We want the share of Hf replaced by Ti at which Hf4ZnAu (C2/m) has a density of states near the Fermi level of 0.76 states/eV per atom, within 0.01 states/eV per atom. To find it, runs are made with PBEsol in VASP. Only the settings 0, 25, 50, 75 and 100 % are available for calculation.

At 75 %, the starting point, the result is 0.74 states/eV per atom. That is too low, and one run does not show which way to go, so a second run is made at 50 %. It gives 0.71 states/eV per atom. Drawing a straight line through the last two results, we expect the target at about 92 %. The nearest setting we can use is 100 %. It gives 0.76 states/eV per atom. At 100 %, with 0.76 states/eV per atom, the target of 0.76 states/eV per atom is met. This took three runs.

All of the runs set out above are collected in the following table, in the order in which they were made.

```
share replaced (%)  DOS within 0.4 eV of the Fermi level (states/eV per atom)
75                                                                       0.74
50                                                                       0.71
100                                                                      0.76
```